The goal is a mean nearest-neighbour distance of 2.5894 Å for MnCdCl4 (single layer), within 0.0009 Å. We vary the strain along the line at right angles to a shortest lattice vector under uniaxial stress and calculate each setting with PBE in SIESTA. We pick the answer from -2, -1, 0, +1 and +2 %, because those are the only settings we can run.

We start at 0 % and get 2.5825 Å. So far the result is too low. We know that stretching a crystal usually moves its atoms apart, so the next run uses +1 % and gives 2.5869 Å.

Fitting a straight line to the last two runs puts the target near +1.6 %. We take +2 %, the closest setting, which yields 2.5893 Å. This lies within the tolerance, so the search stops here after three runs.